Among 11 crystals that contain oxygen, the aim was a band gap of 0.9 eV to within 0.2 eV. Each candidate was calculated in turn with PBE in CP2K 2026.2.

Earlier calculations had given the formation energy for every candidate, as listed below.

```
candidate	formation energy (eV/atom)
La2ZnMoO6 (R-3)	-2.472
TaIn2SbO8 (Cm)	-1.696
In2O3 (Pbca)	-1.471
LaYTa2O8 (P2)	-3.283
K3Ta2NbO9 (P4/mmm)	-2.648
NaAgO (R3m)	-0.519
LaGa2BiO6 (I-42m)	-1.937
LaLuO3 (Pnma)	-3.448
Na2SnPbO4 (P-6m2)	-1.214
CsGaRe2O6 (P4/mmm)	-1.263
FeAsO4 (Cmcm)	-1.041
```

Among crystals that contain oxygen, earlier results had shown that the band gap was mostly smaller where the formation energy was higher. We used this to pick candidates.

1. For the first candidate, Na2SnPbO4, the band gap came out as 0.0 eV.
2. Since the result was too low, we chose TaIn2SbO8, with a lower formation energy of -1.696 eV/atom. It gave 1.1 eV.

With this result the crystal was identified, and the search was complete.